## Which pressure gives Al2BN3 (P6_3mc) the band gap I want

The question here is which pressure gives Al2BN3 (P6_3mc) a band gap of 7.097 eV, within 0.020 eV. I calculated it with GLLB-SC in GPAW. Structure relaxation was done earlier with r2SCAN, and I kept those structures here. I have 0, 4, 8 and 12 GPa to choose from when setting up runs, and nothing in between.

I began with 0 GPa and got 6.704 eV.

Since the starting setting was already an extreme one and the result was too low, I could only move in one direction. The next run, with 8 GPa, gives 7.084 eV.

That is within the tolerance, so the search ends here.